**Finding a crystal with a given substitution energy among point defects in crystals that contain cobalt**

Using PBE in GPAW, we calculate the substitution energy of 12 point defects in crystals that contain cobalt one at a time until we find one that reaches 1.36 eV within 0.10 eV. From earlier calculations we already know the change in volume per atom of each candidate, as listed in the following table.

```
candidate  crystal structure                      defect  change in volume (%)
GaCo               CsCl type  Ru-doped, cell of 32 atoms                  0.97
VCo2Sn               Heusler  Al-doped, cell of 32 atoms                 -1.46
CoNiSi4               P4/mmm  Ag-doped, cell of 24 atoms                  4.20
Ga3CoCu                 P3m1  Zn-doped, cell of 30 atoms                  2.00
Co3O4                  Fd-3m  Al-doped, cell of 28 atoms                 -0.49
CoGe                   P2_13  Fe-doped, cell of 32 atoms                  0.30
VCoSi           half-Heusler  Ga-doped, cell of 24 atoms                  0.97
Fe9Co7                 Pm-3m  Al-doped, cell of 32 atoms                  0.36
Co4Si3Ge                  R3  Sn-doped, cell of 32 atoms                  1.99
Co3IrSi4                  R3  Ga-doped, cell of 32 atoms                  0.81
YGa5Co                P4/mmm  Fe-doped, cell of 28 atoms                  0.11
CoSi                   P2_13  Al-doped, cell of 32 atoms                  0.65
```

Earlier results for point defects in crystals that contain cobalt show that those with a larger change in volume per atom mostly have a higher substitution energy, and this guides our choice among the candidates.

Beginning with Fe-doped YGa5Co, we find a substitution energy of 0.36 eV.

Since the value is too low, the search turns to a larger change in volume per atom, choosing Ru-doped GaCo (0.97 %). It gives 1.37 eV.

This crystal thus meets the target of 1.36 eV within the tolerance, and the search is complete after two runs.